# Screening crystals that contain tantalum by density of states near the Fermi level: a guide for beginners

In this example we have 12 crystals that contain tantalum and want to find one whose density of states near the Fermi level is 0.45 states/eV per atom, within 0.02 states/eV per atom. The density of states near the Fermi level is calculated for one candidate at a time, using r2SCAN+SOC in the unnamed code. For these calculations we started from crystal structures that had been relaxed with PBEsol. The table below gives the mean atomic mass of each candidate, a value we already know before the search begins.

| candidate | structure | mean atomic mass (u) |
|---|---|---|
| ZrTaCu | I4mm | 111.9 |
| Ta2RuW | P4/mmm | 161.7 |
| TiTaSi4 | Amm2 | 56.9 |
| TaGe | I-4m2 | 126.8 |
| TaNbAl6 | C2/m | 54.5 |
| ScTaC2 | R-3m | 62.5 |
| TaW2Si3Ge3 | Cm | 94.5 |
| TaSbSe4 | Cmmm | 103.1 |
| TaAl6W | C2/m | 65.8 |
| Ta2CN | Imm2 | 97.0 |
| Hf3TaC4 | P4/mmm | 95.6 |
| TaWMo2 | Heusler | 139.2 |

Earlier work on crystals that contain tantalum shows a trend that helps here, since a higher mean atomic mass tends to come with a higher density of states near the Fermi level. Following this trend, we can pick the next candidate more sensibly. A first calculation for Hf3TaC4 gives 0.17 states/eV per atom. Since the result is too low, the next candidate should have a higher mean atomic mass. TaWMo2, at 139.2 u, gives 0.44 states/eV per atom. That is close enough to 0.45 states/eV per atom, which makes this crystal the one we wanted. We needed two runs to find it.